I want to find the strain along [001] under uniaxial stress at which ZnSe (zinc blende) has a transverse strain of 0.6 %, within 0.1 %. For this I use r2SCAN+D3(BJ)-ATM in the unnamed code. The runs I have available cover -3, -1.5, +1.5 and +3 % and nothing in between.

At +1.5 % I obtain -0.6 %.

So far the result is too low, and I know that a crystal that is stretched in one direction usually shrinks across it. That points me to -1.5 %. It gives 0.6 %.

This is close enough to the target of 0.6 %, and the search ends after two runs.